What we set out to find was the biaxial strain in the (110) plane that brought the minimum direct gap of TiSiC2 (P-4m2) to 0.50 eV within 0.01 eV, using PBEsol calculations in Quantum ESPRESSO. Only the settings -2.4, -1.6, -0.8 and 0 % are admissible for the calculations.

We opened with a run at 0 %. It returned 0.36 eV.

That first run, at the outermost setting, gave a value that was too low. Nothing lay past it, so we went the other way to -1.6 %, and the result was 0.45 eV.

We drew a straight line through the last two points, which hit the target near -2.49 %. We ran at -2.4 %, the closest setting we had, and got 0.50 eV.

That fell inside the tolerance, and we were done after three runs.